**AlHO2 (single layer): finding the right share of O replaced by S for a target in-plane Young's modulus**

At which share of O replaced by S does the in-plane Young's modulus of AlHO2 (single layer) come to 56.21 N/m, give or take 6.00 N/m? We answer this with PBEsol runs in the unnamed code. The available settings are limited to 0, 25, 50 and 75 %, and the answer must be sought among these.

Starting point 25 %, result 162.06 N/m.

That is too high, and one run doesn't show which way to go, so we tried 75 % next. It gives 57.76 N/m.

This falls within the tolerance of the target, and the search ends after two runs.